Among 11 crystals of space group F-43m that contain hydrogen, one with a volume per atom of 8.06 Å³ within 0.50 Å³ is sought. Candidates are calculated one after another using PBE in VASP 6.6.1. The table below lists the candidates together with their known mean atomic mass.

```
candidate  mean atomic mass (u)
Na2HgH4                   35.80
NbH5                      16.32
BiH4                      42.60
HfH5                      30.59
HgPbH4                    68.64
Ta2H                     120.97
TiH5                       8.82
NaOs2H6                   45.50
ZrH5                      16.04
LiTmH4                    29.98
Ba8H                     122.18
```

Earlier calculations on crystals of space group F-43m that contain hydrogen indicate that mean atomic mass and volume per atom mostly rise together: a higher mean atomic mass usually accompanies a larger volume per atom. The candidates are chosen accordingly.

The initial calculation, for Na2HgH4, yields 13.07 Å³. This is too high, so a crystal with a lower mean atomic mass is taken next: NbH5, whose mean atomic mass is 16.32 u. It gives 5.14 Å³. A linear estimate from the last two results puts the target near a mean atomic mass of 23.49 u. The nearest remaining candidate is LiTmH4, at 29.98 u, which yields 8.28 Å³. This crystal thus meets the target of 8.06 Å³ within the tolerance and ends the search after three runs.